Finding a crystal with a target mean nearest-neighbour distance among crystals of two elements

Which of 9 crystals of two elements has a mean nearest-neighbour distance of 2.898 Å, within 0.040 Å? To answer this, we run LAK calculations in VASP 6.6.1, one candidate at a time. We already know the mean atomic mass of all candidates, as the following table shows.

| candidate | mean atomic mass (u) |
|---|---|
| NbPd3 (I4/mmm) | 103.0 |
| MgMn (CsCl type) | 39.6 |
| ScP (rock salt) | 38.0 |
| KC2 (I4/mmm) | 21.0 |
| La2O3 (P-3m1) | 65.2 |
| Pt7Sn (Fm-3m) | 185.5 |
| Hg2S (Pn-3m) | 144.4 |
| Cu3Au (Cu3Au type) | 96.9 |
| Nb2O5 (Pmmn) | 38.0 |

The choice follows a trend from earlier results. In crystals of two elements, the mean nearest-neighbour distance is mostly larger when the mean atomic mass is higher.

We begin the search with ScP. Its mean nearest-neighbour distance comes out as 2.681 Å. Because the result is too low, we move to a higher mean atomic mass and choose La2O3 (65.2 u). Its result is 2.457 Å. The rule of thumb fails for La2O3, whose result lies further from the target. Clearly the mean atomic mass does not tell the whole story, and the search goes on. Since the last value is too low, the next candidate is Hg2S, with a higher mean atomic mass of 144.4 u. We obtain 2.677 Å. This is below the target, so we pick a crystal with a higher mean atomic mass next: Pt7Sn, with a mean atomic mass of 185.5 u. It gives 2.860 Å. That is close enough to 2.898 Å, and the search ends with this crystal.